Identification of a crystal of prescribed volume per atom among crystals of space group C222

A volume per atom of 15.515 Å³, within 0.500 Å³, was sought among 13 crystals of space group C222 by calculating one candidate at a time with SevenNet-l3i5 in SevenNet.

Known values of mean atomic mass for the candidates are given in the table.

\begin{tabular}{lr}
\hline
candidate & mean atomic mass (u) \\
\hline
Al4Ni2Mo3 & 57.02 \\
ZrHfV2O8 & 41.63 \\
ZrTi2MoO8 & 34.24 \\
TiC2O6 & 18.65 \\
In8CdPd & 113.74 \\
Zr2GeO6 & 39.01 \\
Hf2CoNi3Si4 & 70.43 \\
In8CdPt & 122.60 \\
Ta3Al4Ni2 & 85.35 \\
GaAlSb2 & 85.06 \\
CoAuSn8 & 120.56 \\
In8CdNi & 108.97 \\
ZrTa2Si6 & 69.07 \\
\hline
\end{tabular}

Earlier results for crystals of space group C222 show that those with a higher mean atomic mass mostly have a larger volume per atom. This relation was used to guide the choice of candidates.

1. For Al4Ni2Mo3, the first candidate, the calculation gave 14.310 Å³.
2. Too low a result led to the choice of a crystal with a higher mean atomic mass, namely ZrTa2Si6 (69.07 u), which yielded 15.274 Å³.

Since the result corresponds to the target of 15.515 Å³, this crystal was taken as the one sought.